There are 15 candidates, all of them crystals that contain tin. We want one with an effective electron mass of 0.235 mₑ, accurate to 0.020 mₑ. The calculations use LAK, run in VASP 6.6.1. The crystal structures were relaxed beforehand with r2SCAN.

The table lists the band gap of each candidate. These values come from earlier calculations.

```json
[
  {"candidate": "Si2GeSnO8", "structure": "P1", "band gap (eV)": 4.019},
  {"candidate": "SiGeSn2", "structure": "P-4m2", "band gap (eV)": 0.607},
  {"candidate": "SnSiO4", "structure": "Cc", "band gap (eV)": 3.667},
  {"candidate": "HfSiSn2O8", "structure": "R3m", "band gap (eV)": 3.478},
  {"candidate": "CdSnO3", "structure": "C2/m", "band gap (eV)": 1.355},
  {"candidate": "BaSn2PbO6", "structure": "P4/mmm", "band gap (eV)": 2.226},
  {"candidate": "SnC", "structure": "P6_3mc", "band gap (eV)": 1.451},
  {"candidate": "ZrSi2Ge4SnO16", "structure": "Cm", "band gap (eV)": 3.165},
  {"candidate": "SnSiO4", "structure": "P-6m2", "band gap (eV)": 3.626},
  {"candidate": "ScTaSn2O6", "structure": "P4/mmm", "band gap (eV)": 2.112},
  {"candidate": "Ge5SnN8", "structure": "Pm", "band gap (eV)": 2.430},
  {"candidate": "ZrSnO4", "structure": "C2", "band gap (eV)": 3.277},
  {"candidate": "HfSnO4", "structure": "P2_12_12", "band gap (eV)": 4.064},
  {"candidate": "LaNbSn2O6", "structure": "R-3", "band gap (eV)": 2.469},
  {"candidate": "Si2GeSnO8", "structure": "Pm", "band gap (eV)": 3.538}
]
```

We can use a trend found in earlier results for crystals that contain tin. In these crystals, the effective electron mass is mostly larger where the band gap is larger. That guides our choice. Step 1: calculate HfSiSn2O8. The result is 0.656 mₑ. The last result lies above the target. We pick CdSnO3, since its band gap of 1.355 eV is smaller. Its result is 0.220 mₑ. The result agrees with the target 0.235 mₑ within the tolerance. The search ends with this crystal after two runs.